We searched for the biaxial strain in the (11-20) plane that gave Zr2Nb3C2N3 (R3m) an in-plane stress of 10.51 GPa, within 1.00 GPa. The calculations used r2SCAN in VASP. The answer had to come from runs at -2, -1, +1 and +2 %. Those were the only settings allowed.

We started at −2 %. The result was −12.33 GPa. More stretching needs more tensile stress. The value so far was too low, so this fixed the side to search. We ran +1 % and obtained 5.49 GPa. From the last two runs, a straight line gave about +1.8 %. We took +2 %, the closest available. It gave 10.62 GPa. This was within the tolerance. The search stopped.